The target is a density of states near the Fermi level of 0.775 states/eV per atom, within 0.030 states/eV per atom, among 9 crystals that contain titanium. Calculations with PBE+SOC in VASP were done for one candidate at a time. Earlier calculations give the mean nearest-neighbour distance for every candidate, as shown in the following table.

| candidate | structure | mean nearest-neighbour distance (Å) |
|---|---|---|
| TiRu3 | I4/mmm | 2.700 |
| TiW3 | Ama2 | 2.597 |
| TiB2 | P6/mmm | 1.961 |
| TiRh3 | Cu3Au type | 2.719 |
| TiRu | CsCl type | 2.668 |
| TiAl3 | I4/mmm | 2.719 |
| TiGa3 | I4/mmm | 2.688 |
| TiN | rock salt | 2.126 |
| TiIr3 | I4/mmm | 2.744 |

Earlier results for crystals that contain titanium show that those with a larger mean nearest-neighbour distance mostly have a higher density of states near the Fermi level, and this was used to guide the choice of candidates.

The first candidate is TiGa3, and its density of states near the Fermi level comes out as 0.377 states/eV per atom. As this is too low, a crystal with a larger mean nearest-neighbour distance was needed, and TiIr3, at 2.744 Å, gives 0.760 states/eV per atom. The result is within the tolerance of the target, which means this is the crystal being looked for. The search took two runs.